**Finding the biaxial strain in the (001) plane that gives ZnS (zinc blende) a chosen volume per atom**

For ZnS (zinc blende), we search for the biaxial strain in the (001) plane that brings the volume per atom to 18.83 Å³, allowing a deviation of 0.02 Å³. All runs use LDA in Quantum ESPRESSO 7.5. Only the following settings are available for runs: 0, +0.8, +1.6 and +2.4 %.

The first run, at 0 %, gives 18.60 Å³. Here stretching a crystal usually gives it more volume. With the value so far too low, that places the next run at +0.8 %, and the result there is 18.71 Å³.

From a straight line through the last two points we estimate +1.67 %. The closest setting available is +1.6 %, giving 18.82 Å³. This result is close enough to the target of 18.83 Å³, and we stop here after three runs.